Which of 11 crystals of space group P6_3/m has an elastic constant C11 of 75.3 GPa, within 10.0 GPa? This is answered by calculating the elastic constant C11 of one candidate at a time, with PBE in the unnamed plane-wave code.

Previous calculations provide the volume per atom of each candidate. They are summarised in the table below.

| candidate | volume per atom (Å³) |
|---|---|
| Ge3P4 | 24.186 |
| Sn3N4 | 17.159 |
| Ge3Sb4 | 34.560 |
| Ge3N4 | 12.731 |
| Hf3Ru2 | 19.894 |
| Sn3As4 | 33.667 |
| Sn3P4 | 30.247 |
| Sc3Ru2 | 19.944 |
| Sn3Sb4 | 40.031 |
| Si3N4 | 10.632 |
| Sr3AlN3 | 19.506 |

Within crystals of space group P6_3/m, previous results show an opposite trend between the two properties: as the volume per atom increases, the elastic constant C11 mostly decreases. The next candidate is chosen with this in mind. First, Ge3N4 is calculated. Its elastic constant C11 is 281.4 GPa. Too high, so the next choice is Sn3P4, whose volume per atom is larger (30.247 Å³). The result is 55.2 GPa. Too low, so the next choice is Ge3P4, whose volume per atom is smaller (24.186 Å³). The result is 69.7 GPa. With this result the search is complete. It took three runs in total.